Searching crystals of two elements for a wanted band gap

Which of 8 crystals of two elements has a band gap of 4.10 eV, within 0.10 eV? I calculated the band gap for one candidate at a time, using PBEsol+D3(BJ) in Quantum ESPRESSO. These values rest on structures relaxed with PBE+D3(BJ). The candidates and their known mean atomic masses are as follows.

<table>
<tr><th>candidate</th><th>mean atomic mass (u)</th></tr>
<tr><td>As2Se3 (P2_1/c)</td><td>77.4</td></tr>
<tr><td>In2Se3 (P3m1)</td><td>93.3</td></tr>
<tr><td>InS (C2/m)</td><td>73.4</td></tr>
<tr><td>GeF2 (Pnma)</td><td>36.9</td></tr>
<tr><td>CdCl2 (CdI2 type)</td><td>61.1</td></tr>
<tr><td>Sb2Te3 (R-3m)</td><td>125.3</td></tr>
<tr><td>CdCl2 (R-3m)</td><td>61.1</td></tr>
<tr><td>SnO (P4/nmm)</td><td>67.4</td></tr>
</table>

For crystals of two elements, earlier results show a smaller band gap mostly in those with a higher mean atomic mass. The search follows this.

The search begins with In2Se3, whose band gap is 0.00 eV. The value is too low, so a lower mean atomic mass is needed. GeF2, at 36.9 u, gives 4.05 eV. So the answer is GeF2: its value of 4.05 eV is close enough to 4.10 eV.